### Finding the right biaxial strain in the (100) plane for a chosen in-plane stress in Bi (Cmce)

At which biaxial strain in the (100) plane does the in-plane stress of Bi (Cmce) reach -0.620 GPa, give or take 0.060 GPa? Calculations with PET-OMat-S in UPET can answer that. The choice is limited to the settings that can actually be calculated, namely -1.5, -0.75, +0.75 and +1.5 %.

We start at +1.5 % and get 0.693 GPa. Physics gives a clear hint here, since more stretching needs more tensile stress. As the value so far is too high, the next step is +0.75 %, which yields 0.377 GPa. The last two runs, joined by a straight line, reach the target at roughly -1.62 %. So the next run is at -1.5 %, the nearest setting available, giving -0.583 GPa. This meets the target of -0.620 GPa within the tolerance, so no further runs are needed. In all, the search took three runs.

For reference, here are all the runs, in the order they were carried out.

| strain (%) | in-plane stress (GPa) |
|---|---|
| 1.5 | 0.693 |
| 0.75 | 0.377 |
| -1.5 | -0.583 |